**Matching a required effective hole mass within a set of crystals of three elements**

Which of 16 crystals of three elements reaches an effective hole mass of 0.97 mₑ, within 0.09 mₑ, is settled by calculation. With PBEsol in Quantum ESPRESSO 7.5, the candidates are treated one at a time.

We begin from the minimum direct gap of the candidates, available from earlier calculations and listed below.

```
candidate,structure,minimum direct gap (eV)
SnSiO4,I4_1/amd,2.262
AlIn3N4,Pc,0.431
Al3GaS6,R3,2.140
Mg6ZnS7,R-3m,2.218
TaAlO4,C2/m,4.440
ZnPbSe2,R3m,1.353
InAlN2,Pmc2_1,1.321
SrCaO4,I422,3.025
Ca2PbO4,I4/mmm,1.926
Na4Br3Cl,Pm-3m,4.247
Li3AlH6,R-3,3.656
Sr3SeS2,P-3m1,2.615
ZnCdSe2,P-4m2,0.702
CaPbO2,Pmma,1.356
AlBP2,P3m1,1.219
AlGa3P4,I-42m,1.504
```

Within crystals of three elements, earlier results show a larger minimum direct gap mostly paired with a larger effective hole mass, and this is what guides the choice here.

Starting with AlBP2, we find an effective hole mass of 0.41 mₑ. The result lies below the target. We therefore turn to a crystal with a larger minimum direct gap, namely Al3GaS6 (2.140 eV), and obtain 0.62 mₑ. A straight line through the last two points meets the target at a minimum direct gap of about 3.675 eV. The nearest candidate left, Li3AlH6 with 3.656 eV, gives 1.00 mₑ. The result meets the target of 0.97 mₑ within the tolerance, and this crystal is the one sought.